Sought here is the biaxial strain in the (001) plane at which GeSn3O8 (C2/m) attains a density of 6.566 g/cm³, within 0.007 g/cm³, as calculated with PBEsol in VASP 6.6.1. Calculations can only be run at 0, +1, +2 and +3 %.

The search begins at 0 %, which gives 6.714 g/cm³.
Because stretching a crystal usually lowers its density, a value that is too high calls for a move toward +1 %. The run there gives 6.665 g/cm³.
From a linear estimate through the last two runs, the target lies at about +3.0 %. The closest setting, +3 %, gives 6.571 g/cm³.
That is close enough to 6.566 g/cm³, so the search stops after three runs.

In the table that follows, each run is given in the order in which it was performed.

```
strain (%),density (g/cm³)
0,6.714
1,6.665
3,6.571
```